Pressure of CdS (zinc blende) as a function of volume per atom

The aim was to find the volume per atom at which the pressure of CdS (zinc blende) reached 7.0 GPa, within 0.4 GPa. This was answered with BHLYP calculations in VASP. The set of settings was fixed in advance at 23.815, 24.312, 24.808 and 26.296 Å³, so runs could be made at these values only.

The search began at 24.312 Å³, which gave 5.3 GPa. So far the value had been too low. It is known that a smaller volume means a higher pressure. On that basis 23.815 Å³ was chosen next, and it gave 7.0 GPa. This was close enough to 7.0 GPa, and the search was closed after two runs.